**Which of the crystals of 5 elements has the desired maximum atomic spin moment**

This section searches 9 crystals of 5 elements for one with a maximum atomic spin moment of 1.346 μB, to within 0.080 μB. Candidates are calculated one at a time with PBE in CP2K 2026.2.

For each candidate, the volume per atom is already known from earlier calculations. These values are listed below.

| candidate | volume per atom (Å³) |
|---|---|
| CaZrRuPbO6 (F-43m) | 13.306 |
| BaSrMnSnO6 (P3m1) | 15.565 |
| MnH4BrClO2 (Cm) | 14.961 |
| TiCrCoNiSb2 (R3m) | 17.493 |
| BaSrRuSnO6 (I-4) | 13.980 |
| BaSrHfRuO6 (F-43m) | 13.633 |
| NiH4BrClO2 (Cm) | 13.709 |
| BaSrRuPbO6 (I-4) | 15.407 |
| BaSrTiRuO6 (F-43m) | 12.850 |

The choice was guided by a trend seen in earlier results for crystals of 5 elements, namely that a larger volume per atom mostly comes with a larger maximum atomic spin moment.

The first candidate is BaSrHfRuO6, and its maximum atomic spin moment comes out as 1.451 μB. This is too high, so a crystal with a smaller volume per atom is tried next: CaZrRuPbO6, whose volume per atom is 13.306 Å³. It gives 1.492 μB. With CaZrRuPbO6, the result moved in the direction opposite to the one suggested by the volume per atom. The rule of thumb is thus only approximate, and the search proceeds. Since the result lies above the target, the next candidate should have a smaller volume per atom. This is BaSrTiRuO6, with 12.850 Å³, and its calculation gives 1.401 μB. This crystal is therefore the one that was sought, found after three runs.